Using GPAW with r2SCAN, a series of runs for TaWN2 (Imm2) was made to locate the thickness of a film with (100) faces that gives a surface energy of 2.50 J/m² to within 0.02 J/m². Runs are restricted to 4.3, 5.8, 7.2 and 8.7 Å.

Starting at 8.7 Å, the calculation yields 2.41 J/m². The first run was made at one end of the available range, and its result was too low. Only settings on one side of it therefore remain, and the next run uses 7.2 Å, which gives 2.50 J/m². That is close enough to 2.50 J/m², and the search concludes after two runs.